Finding the biaxial strain in the (001) plane at which InCo2CuO4 (C2/m) reaches a set volume per atom

At which biaxial strain in the (001) plane does the volume per atom of InCo2CuO4 (C2/m) come to 10.76 Å³? The tolerance is 0.02 Å³. Runs are done with PBEsol in VASP. Calculations can be done for -1, 0, +1 and +2 % and for no other settings.

Starting point: 0 %. Result: 10.63 Å³. Stretching a crystal usually gives it more volume. The value so far is too low. So +1 % is tried next. It gives 10.75 Å³. This is close enough. The search is complete after two runs.